Screening of crystals of the Cu3Au type for a chosen linear thermal expansion coefficient at 300 K

The question here is which of 10 crystals of the Cu3Au type has a linear thermal expansion coefficient at 300 K of 6.4 ×10⁻⁶/K, within 0.3 ×10⁻⁶/K. I calculated the linear thermal expansion coefficient at 300 K for one candidate at a time with PET-OMAD-S in UPET. Earlier calculations provide the following values of the bulk modulus for the candidates.

| candidate | bulk modulus (GPa) |
|---|---|
| Ni3Sn | 174 |
| ScGa3 | 78 |
| Cu3Rh | 180 |
| Ir3Ru | 373 |
| ZrPt3 | 219 |
| Pt3Ru | 279 |
| Au3Rh | 188 |
| PdRu3 | 290 |
| Ag3Rh | 146 |
| PtRu3 | 309 |

In earlier results for crystals of the Cu3Au type, those with a higher bulk modulus mostly had a smaller linear thermal expansion coefficient at 300 K. I relied on this when choosing the next candidate. A first calculation for Au3Rh gave 13.1 ×10⁻⁶/K. As the result was above the target, the next candidate needed a higher bulk modulus. PtRu3, with 309 GPa, gave 7.7 ×10⁻⁶/K. I estimated the required bulk modulus at about 338 GPa with a straight line through the last two points. Ir3Ru, at 373 GPa, was the closest match left and gave 6.5 ×10⁻⁶/K. With this result inside the tolerance, this crystal is the one sought, found after three runs.